**Finding the share of Rb replaced by Cs that gives Rb2O (antifluorite) a chosen density**

Our task is to find the share of Rb replaced by Cs for which the density of Rb2O (antifluorite) comes to 4.787 g/cm³, allowing a deviation of 0.060 g/cm³. The calculations are done with PBEsol in VASP. Only a fixed set of settings is available for the runs, namely 0, 12.5, 50, 75 and 100 %.

To start, we try 0 %, which gives 4.127 g/cm³. We started at the edge of the range of settings. That result was too low, which left only the settings on one side as candidates. Of these, 12.5 % came next, with a result of 4.286 g/cm³.

The last two runs define a straight line, and it meets the target at about 52 %. Since 50 % is the nearest setting we can use, we run there and find 4.752 g/cm³. That is close enough to the target of 4.787 g/cm³, and no further runs were needed. In total the search took three runs.

To see the runs side by side, the table below gives each of them in the order it was carried out.

\begin{tabular}{lr}
\hline
share replaced (\%) & density (g/cm³) \\
\hline
0 & 4.127 \\
12.5 & 4.286 \\
50 & 4.752 \\
\hline
\end{tabular}